We look for an interlayer binding energy of 0.2770 J/m², within 0.0100 J/m², among 13 sheets that contain sulfur, calculating one candidate at a time with PBE+D3(BJ) in VASP. Earlier calculations give the layer spacing of each candidate:

```
candidate                          form  layer spacing (Å)
SiSnCS           turned 180°, Sn over S              7.853
MoS2             turned 180°, S over Mo              6.062
Al2SeS       parallel, Se over a hollow              8.011
GaS                  parallel, S over S              8.302
TaSeS               parallel, Se over S              6.659
NbSeS        parallel, Se over a hollow              6.073
Sb2TeSeS            parallel, Te over S             10.467
VS2        turned 180°, S over a hollow              5.689
HfSeS               parallel, S over Se              6.518
SnSeS               parallel, S over Se              6.737
In2S3            turned 180°, S over In              8.885
TaS2          parallel, S over a hollow              5.980
Ga2SeS        parallel, S over a hollow              7.858
```

Among sheets that contain sulfur, a larger layer spacing mostly goes with a lower interlayer binding energy, according to earlier results. This helps us choose. The first candidate is SiSnCS, with an interlayer binding energy of 0.2231 J/m². This lies below the target. A crystal with a smaller layer spacing comes next, namely SnSeS (6.737 Å), and the result is 0.1966 J/m². The result for SnSeS moved away from the target, against the rule of thumb, so layer spacing is not all that counts. We continue the search. Since the value is too low, the next candidate has a smaller layer spacing: MoS2 with 6.062 Å, giving 0.5015 J/m². A straight line through the last two results puts the target at a layer spacing of about 6.559 Å. Of the crystals left, HfSeS (6.518 Å) comes nearest, and it gives 0.2693 J/m². That matches 0.2770 J/m² closely enough, and we have found our crystal.